# PbTe (rock salt): adjusting biaxial strain in the (001) plane to reach a required band gap

The task is to find the biaxial strain in the (001) plane at which PbTe (rock salt) has a band gap of 1.639 eV, to within 0.010 eV. Calculations with TASK, run in GPAW, are used for this. The structures were not relaxed with the method used here but were obtained earlier with PBEsol. Only the settings -2, -1, 0, +1 and +2 % can be computed.

We begin at 0 %, which yields 1.577 eV. With the value below the target and no trend yet known, the next run is at -2 %. It yields 1.384 eV. A straight line through the last two runs reaches the target at about +0.6 %. The nearest available setting is +1 %, which gives 1.620 eV. The change was in the right direction but too small. Going on to +2 % gives 1.644 eV. Since this value is within the tolerance, no further run is needed. In total, the search took four runs. By interpolation between the runs, the exact target of 1.639 eV would lie at about +1.79 %.